The shear modulus of crystals of space group Imm2: finding a match to a target

The task: find which of 8 crystals of space group Imm2 reaches a shear modulus of 37 GPa, within 2 GPa, calculating one candidate at a time with SevenNet-l3i5 in SevenNet. Earlier calculations give the volume per atom of each candidate:

| candidate | volume per atom (Å³) |
|---|---|
| Fe3NiB4 | 8.02 |
| Ge9Pb | 25.45 |
| TiCoRuSi6 | 14.59 |
| Ca3Al2GaSb | 27.06 |
| AlIn2P2N | 19.99 |
| In5Ni6Pd | 17.05 |
| MoSnTe2S2 | 28.59 |
| Cd7Te2Se2S3 | 29.85 |

For crystals of space group Imm2, earlier results link a larger volume per atom to lower values of shear modulus in most cases, which guides the choice of candidate.

1. First comes MoSnTe2S2, which gives 6 GPa.
2. Too low. Moving to a smaller volume per atom, the next candidate is AlIn2P2N (19.99 Å³), which yields 30 GPa.
3. Through the last two results, a straight line meets the target near a volume per atom of 17.48 Å³. In5Ni6Pd, with 17.05 Å³, is closest of those left and gives 37 GPa.

Being close enough to 37 GPa, this crystal ends the search.